A search of crystals of space group I-43m for a given maximum atomic spin moment

Among 10 crystals of space group I-43m, one is to be found whose maximum atomic spin moment equals 3.23 μB within a tolerance of 0.20 μB. The candidates are calculated one after another, with PBE+U in VASP 6.6.1.

Earlier calculations give the volume per atom of the candidates, which is tabulated below.

\begin{tabular}{lr}
\hline
candidate & volume per atom (Å³) \\
\hline
Sr4Mn6MoO16 & 17.8 \\
Eu6Ag6As17 & 24.6 \\
Eu3Ir4Ge4 & 21.1 \\
Eu4LuMg24 & 26.1 \\
Li6Eu6As17 & 23.7 \\
K3CrO3 & 22.5 \\
Mn3Cr4O6F6 & 15.7 \\
Cr4Co3O6F6 & 14.4 \\
Mn3Sb4O6F6 & 16.4 \\
Co3As4O6F6 & 14.2 \\
\hline
\end{tabular}

For crystals of space group I-43m, earlier results indicate that the maximum atomic spin moment is mostly larger where the volume per atom is larger. This trend is used in choosing the next candidate.

The first candidate is Mn3Sb4O6F6, and its maximum atomic spin moment is found to be 4.66 μB.

As the result is too high, Co3As4O6F6 is taken next, its volume per atom of 14.2 Å³ being smaller. The calculation gives 2.77 μB.

A straight-line estimate gives a volume per atom of approximately 14.7 Å³ for the target. Of the candidates left, Cr4Co3O6F6 lies nearest, at 14.4 Å³, and a value of 3.11 μB is found.

The search is concluded here, as this crystal gives the required value.